Calculations with SevenNet-0 in SevenNet are used to determine the share of In replaced by Sn at which In2SbP (R3m) attains a distance to the site's neighbours of 2.7729 Å, to within 0.0070 Å. The search is confined to the settings 0, 7.14, 12.5 and 25 %, since these are the only ones at which a run can be made.

We begin at 12.5 %, where the calculation gives 2.7919 Å. This is too high, and since a single run does not show which way to go, a second run is made at 7.14 %. It gives 2.7903 Å. The change was in the right direction but fell short, and a run at 0 %, further along, gives 2.7529 Å. Although the results for 0 % and 7.14 %, which are neighbours among the available settings, bracket 2.7729 Å, neither falls within the tolerance, and the search closes without success. The closer result belongs to 7.14 %, at 2.7903 Å, and a linear interpolation places the target at roughly 3.8 %.